The task: find the strain along [111] under uniaxial stress that gives W (Pm-3n) a uniaxial stress of -3.26 GPa, within 0.60 GPa. We use PBEsol in Quantum ESPRESSO. Only the settings -2, -1, +1 and +2 % are available for a run, and the search stays within them.

Starting at +1 %, we find 2.91 GPa. The current result is too high. Since more stretching needs more tensile stress, the next run moves to -2 %, which gives -6.10 GPa. From a straight line through the last two points, the target lies at about -1.1 %. The nearest setting, -1 %, gives -3.02 GPa. With this value inside the tolerance, no further run is needed.